**Looking through crystals of three elements for the right elastic constant C11**

This example shows how to search 9 crystals of three elements for an elastic constant C11 of 48.22 GPa, to within 10.00 GPa, by calculating the elastic constant C11 of one candidate at a time with SevenNet-0+D3(BJ) in SevenNet.

Earlier calculations give the formation energy for every candidate, as shown here.

| candidate | structure | formation energy (eV/atom) |
|---|---|---|
| LuScO3 | R-3c | -3.498 |
| ScInO3 | R3m | -2.613 |
| CdHg4Te5 | I-4m2 | -0.155 |
| K2PdF6 | Fm-3m | -2.098 |
| Sb2Te2S | R3m | -0.183 |
| LiTaO2 | P6_3/mmc | -2.421 |
| MgSn5O6 | P4mm | -1.535 |
| Sc2Br3F3 | R3 | -2.862 |
| Lu4Ti3O12 | R-3 | -3.474 |

For crystals of three elements, earlier results suggest that the elastic constant C11 is mostly lower where the formation energy is higher. This is our guide in choosing the next candidate. The first candidate is Lu4Ti3O12. Its elastic constant C11 comes out as 347.89 GPa. The result is above the target, so the next candidate should have a higher formation energy. We choose Sb2Te2S, with -0.183 eV/atom, and get 54.44 GPa. This is close enough, so this crystal is our answer after two runs.